**A search among crystals of space group R-3c for a chosen minimum direct gap**

This search aimed to find, among 12 crystals of space group R-3c, one whose minimum direct gap came within 0.200 eV of 4.315 eV. Each candidate was calculated in turn with r2SCAN using VASP. Relaxation of the crystal structures had been carried out beforehand with PBE.

The mean atomic mass of each candidate was already known and is listed in the following table.

```
candidate,mean atomic mass (u)
GaInO3,46.5
Sc2O3,27.6
YCrO3,37.8
GaBO3,25.7
Al2O3,20.4
InBO3,34.7
LaGaO3,51.3
Al2S3,30.0
AlBO3,17.2
YGaO3,41.3
GaBiO3,65.3
LaAlO3,42.8
```

In selecting candidates, I relied on the trend found earlier for crystals of space group R-3c: those with a higher mean atomic mass mostly showed a smaller minimum direct gap. For the first candidate, GaBiO3, the calculation gave a minimum direct gap of 2.864 eV. As the result lay below the target, LaGaO3 was taken next for its lower mean atomic mass of 51.3 u, and it gave 4.201 eV. This was the crystal that had been sought, and the search ended there.